## Search over biaxial strain in its plane for a target film height in Pt2Se3S (single layer)

Below, the biaxial strain in its plane is varied for Pt2Se3S (single layer) until its film height lies within 0.01 Å of 2.47 Å. The calculations were done in VASP 6.6.1 with PBEsol. Keep in mind that runs exist for 0, +1.2, +2.4 and +4.8 % only.

A first calculation at 0 % yields 2.67 Å.

The first run was made at an extreme setting, and the result was above the target. Only one side of the range is left to try. With +2.4 % the value is 2.57 Å.

A straight line through the two latest points meets the target at roughly +4.8 %, so the next run is at the nearest available setting, +4.8 %. It yields 2.47 Å.

This is within the tolerance, so the search stops here.

The table below lists every run described above, in the order in which it was made.

| strain (%) | height (Å) |
|---|---|
| 0 | 2.67 |
| 2.4 | 2.57 |
| 4.8 | 2.47 |